This entry follows a search through 11 crystals that contain nitrogen for a transverse speed of sound of 2.8 km/s, within 0.1 km/s. Each candidate is calculated in turn with MACE-MPA-0, using MACE 0.3.16.

Here is the volume per atom for each candidate, taken from earlier calculations.

```
candidate	volume per atom (Å³)
NaLi2C3N3O3 (Cm)	13.191
HfIn3N4 (Pm-3m)	12.907
Sc4AlN5 (R-3m)	10.898
Hf5CN4 (R-3m)	11.793
Hf2VN3 (P-3m1)	10.724
HfWMo2N4 (P3m1)	10.556
AlWN2 (P3m1)	11.143
ZrVMoN3 (I4mm)	10.770
Zr3MoN4 (P-6m2)	11.787
Sc2AlInN4 (P2/m)	11.164
Sn3N4 (P6_3/m)	17.071
```

The choice is guided by earlier results for crystals that contain nitrogen, where the transverse speed of sound is mostly lower when the volume per atom is larger.

The first candidate is Hf2VN3, with a transverse speed of sound of 3.3 km/s.

The result is above the target, so the next candidate should have a larger volume per atom. Hf5CN4, with 11.793 Å³, comes out at 3.3 km/s.

That is too high, so next comes a crystal with a larger volume per atom: HfIn3N4, at 12.907 Å³. It gives 2.7 km/s.

This is the crystal the search was after, found after three runs.